**A numerical search through crystals of two elements for a wanted transverse speed of sound**

Aim: a crystal among 8 crystals of two elements with a transverse speed of sound of 4.694 km/s, within 0.090 km/s. Method: rev-vdW-DF2 in CP2K, one candidate at a time. From earlier calculations I already have the volume per atom for every candidate:

```
candidate    structure  volume per atom (Å³)
Ge3C               R3m                 18.11
HfOs         CsCl type                 16.89
GeO2            rutile                  9.79
NbAs            I4_1md                 17.90
KF           rock salt                 19.05
B2Te5             I4/m                 27.04
RuS2              Pa-3                 15.00
GeSn       zinc blende                 30.33
```

For crystals of two elements, earlier results show the volume per atom and the transverse speed of sound mostly moving in opposite directions: a larger volume per atom, a lower transverse speed of sound. I choose the candidates with this in mind. My first calculation is for Ge3C. It gives 3.083 km/s. With the result below the target, I go to a smaller volume per atom and calculate GeO2 (9.79 Å³). It gives 4.662 km/s. This is the crystal sought. The search is complete.